Finding the share of Ge replaced by Sn that gives SiGe3 (R3m) a wanted density

Question: what share of Ge replaced by Sn gives SiGe3 (R3m) a density of 4.92 g/cm³, within 0.03 g/cm³? Runs at several settings with vdW-DF-C09 in SIESTA 5.4.2 answer it. Only the following settings can be run: 0, 33.3, 66.7, 83.3 and 100 %.

At 33.3 % the result is 4.74 g/cm³.

This is too low, and one run does not show which way to go, so a second run is made at 66.7 %. It gives 4.92 g/cm³. Since this lies within the tolerance, the setting is accepted and the search ends.